We determine the share of P replaced by Sb at which the estimated Vickers hardness of Al3In3As2P4 (Cm) reaches 3.41 GPa to within 0.06 GPa, using MACE-MPA-0+D3(BJ) calculations in MACE. Runs are available exclusively at 25, 50, 75 and 100 %, and no intermediate settings were examined.

Starting at 25 %, we obtain 4.45 GPa. The starting setting lay at the end of the available range and produced a value that was too high. Only settings on one side are thus admissible, and 50 %, tested next, gives 4.00 GPa. A linear estimate based on the last two runs places the target near 83 %. The closest setting available is 75 %, which yields 3.44 GPa. As this matches 3.41 GPa within the tolerance, the procedure is complete after three runs.